### Search over biaxial strain in its plane for a target band gap of Sb2Te2Se (single layer)

The question was at which biaxial strain in its plane the band gap of Sb2Te2Se (single layer) reached 0.53 eV, within 0.02 eV. I answered it with calculations using PBEsol in GPAW 26.7.0. I was limited to runs at 0, +1, +2 and +4 %, so no intermediate settings were tried.

My first run was at +1 %. It gave 0.76 eV.

This was too high. With only one result I could not tell which way to move, so the second run was at +4 %, giving 0.54 eV. Since that was close enough to 0.53 eV, no further runs were needed.